### Looking for the strain along [0001] under uniaxial stress that gives Be2CdHgS4 (P3m1) the wanted transverse strain

Task: tune the strain along [0001] under uniaxial stress until Be2CdHgS4 (P3m1) has a transverse strain of -0.30 %, within 0.05 %. All runs are PBE+rVV10L in VASP. The available settings are limited to -1.5, -0.75, +0.75 and +1.5 %, and the answer must be sought among these.

Starting point -1.5 %, result 0.57 %. The value so far is too high. Since a crystal that is stretched in one direction usually shrinks across it, the next run uses -0.75 %, which gives 0.28 %. Going by a linear estimate, about +0.75 %. The nearest setting is +0.75 %, giving -0.27 %. This falls within the tolerance of the target, and the search ends after three runs.